To find a crystal among 12 point defects in crystals that contain indium with a substitution energy of 0.84 eV (within 0.10 eV), candidates were calculated one after another at the r2SCAN level using the unnamed code. Earlier calculations provide the distance to the site's neighbours for every candidate, as summarized below.

| candidate | crystal structure | defect | mean distance to neighbours (Å) |
|---|---|---|---|
| In3Ni2 | P-3m1 | Au-doped, cell of 30 atoms | 2.8547 |
| La2ScInO6 | P2_1/c | Pb-doped, cell of 40 atoms | 2.2863 |
| GaInSb2 | R3m | Pb-doped, cell of 32 atoms | 2.9258 |
| InP | rock salt | Te-doped, cell of 54 atoms | 2.9430 |
| LiInSe2 | I4_1/amd | Te-doped, cell of 32 atoms | 2.9285 |
| In | I4/mmm | Ga-doped, cell of 32 atoms | 3.2818 |
| KInP2S7 | C2 | Ge-doped, cell of 33 atoms | 2.2219 |
| InAgS2 | I-42d | Cd-doped, cell of 32 atoms | 2.5288 |
| Ga2In2AsN3 | R3m | Pb-doped, cell of 32 atoms | 2.2994 |
| GaIn2AsP2 | Cm | Hg-doped, cell of 36 atoms | 2.5646 |
| InSb | zinc blende | Au-doped, cell of 32 atoms | 2.6802 |
| AlInIr6 | P4/mmm | Pd-doped, cell of 32 atoms | 2.8042 |

Earlier results for point defects in crystals that contain indium show that those with a larger distance to the site's neighbours mostly have a lower substitution energy. This guides the choice among the candidates.

1. The first candidate is Te-doped InP, with a calculated substitution energy of −0.30 eV.
2. The value lies below the target, and the next candidate, Hg-doped GaIn2AsP2, has a smaller distance to the site's neighbours of 2.5646 Å. It yields 1.66 eV.
3. A linear estimate from the last two results places the target near a distance to the site's neighbours of 2.7229 Å. The closest remaining candidate is Au-doped InSb, with 2.6802 Å. It gives 1.38 eV.
4. On a linear estimate from the two most recent results, the target corresponds to a distance to the site's neighbours near 2.9031 Å. The closest remaining candidate is Pb-doped GaInSb2, at 2.9258 Å. Its result is 1.12 eV.
5. With the result above the target, we turned to Te-doped LiInSe2, whose distance to the site's neighbours of 2.9285 Å is larger, and found 0.81 eV.

This matches the target of 0.84 eV within the tolerance, so this crystal is the one in question.